Calculations with r2SCAN, run in the unnamed code, are made one candidate at a time to find which of 12 point defects in crystals that contain nitrogen reaches a substitution energy of 2.206 eV, within 0.300 eV.

The table lists the change in volume per atom of each candidate, taken from earlier calculations.

```
candidate   crystal structure                                                                defect  change in volume (%)
W2MoN3                   P3m1                                            In-doped, cell of 48 atoms                  1.54
Sc4In3N7                 C2/m                                             C-doped, cell of 28 atoms                  0.84
Sc3InN                  Pm-3m                                            Pb-doped, cell of 35 atoms                  0.12
HfTi4N4                  I4/m                                            Bi-doped, cell of 36 atoms                  3.55
TaW2Mo2N5               P-6m2                                             V-doped, cell of 40 atoms                 −0.77
Sc3Ga2InN6                 Cm                                             O-doped, cell of 24 atoms                  0.11
ScInN2                   R-3m  Zr-doped, +1.6% biaxial strain in the (0001) plane, cell of 28 atoms                  0.28
Al6As3P2N                P31m                                            Sn-doped, cell of 36 atoms                  1.87
Hf2InN               P6_3/mmc                                            Zr-doped, cell of 32 atoms                  0.28
Ca2NCl                   R-3m                                            Si-doped, cell of 28 atoms                  6.34
TaNbN2                    P-6                                             B-doped, cell of 36 atoms                  0.85
CdSiN2                 Pna2_1                                             C-doped, cell of 32 atoms                  0.96
```

Among point defects in crystals that contain nitrogen, a larger change in volume per atom mostly goes with a higher substitution energy, according to earlier results. The search uses this to choose the next candidate. First in line is Sn-doped Al6As3P2N, with a calculated value of 2.675 eV. To bring the value down, the search moves to a smaller change in volume per atom. With 1.54 %, In-doped W2MoN3 is chosen, and it gives 2.329 eV. This crystal meets the target within the tolerance, which ends the search after two runs.